At which strain along [010] under uniaxial stress does the volume per atom of Zn2CdHgTe4 (Cm) come to 31.909 Å³, within 0.020 Å³? This is found out here by a series of calculations with PET-MAD-S 1.6, carried out in UPET. It should be kept in mind that runs are possible at 0, +1, +2 and +3 % and at no other settings.

To begin with, a calculation is made at 0 %. It gives 31.809 Å³.

The result obtained so far is too low. This can be corrected by using the fact that stretching a crystal usually gives it more volume. On that basis +2 % is chosen, giving 32.044 Å³.

If a straight line is drawn through the last two results, the target is reached at about +0.9 %. The run is made at the nearest available setting, +1 %, and gives 31.922 Å³.

The difference from the target, 31.909 Å³, is now within the tolerance, so the search can be ended.